Searching crystals of three elements for a target volume per atom

The question here is which of 12 crystals of three elements has a volume per atom of 10.7 Å³, within 0.9 Å³. We calculate the volume per atom one candidate at a time, with PBE in VASP.

To guide the choice, here is the known mean atomic mass of each candidate.

```
candidate	structure	mean atomic mass (u)
Eu3FeO	Pm-3m	106
BaMoO3	cubic perovskite	56
TaMoN	P3m1	97
BaSrMg2	Cm	68
Si4Ge3Pb3	Cm	95
SrMn2Si2	P4mm	51
TaBiSe4	C2/c	118
Sc4GaN5	C2/m	32
ZnPb2Te3	P-3m1	144
Dy3MgNi3	Pnma	98
LiMnO2	Pmmn	23
Ca5Ni17Ge8	Amm2	59
```

For crystals of three elements, earlier calculations suggest that mean atomic mass and volume per atom tend to rise together. The choice of the next candidate follows this trend. First up is BaMoO3. The calculation gives a volume per atom of 13.5 Å³. Above target. Going to a lower mean atomic mass, we calculate SrMn2Si2 (51 u) and get 22.9 Å³. This did not go as the rule of thumb suggested: SrMn2Si2 took us further from the target, so there is more to it than the mean atomic mass. We need to come down, so we try LiMnO2, whose mean atomic mass of 23 u is lower. The calculation gives 9.4 Å³. Going by a straight line through the last two points, the target should sit at a mean atomic mass of about 26 u. The best match still available is Sc4GaN5, with 32 u. Its result is 11.2 Å³. Since the value is within the tolerance, this is the crystal the search was meant to find.